### Finding the pressure at which AlNi (CsCl type) reaches a set mean nearest-neighbour distance

Search over pressure for AlNi (CsCl type). Target mean nearest-neighbour distance: 2.4586 Å within 0.0020 Å. Each run is an SCAN calculation in GPAW. Calculations can be done for 0, 2.5, 5 and 10 GPa and for no other settings.

The first run is at 0 GPa. It gives 2.4697 Å. The value so far is too high. It is known that pressure usually brings the atoms closer together. So the next setting is 5 GPa. It gives 2.4487 Å.

Drawing a straight line through the two latest runs points to about 2.6 GPa. So the next run is at 2.5 GPa, which gives 2.4588 Å. This lies within the tolerance. The search ends.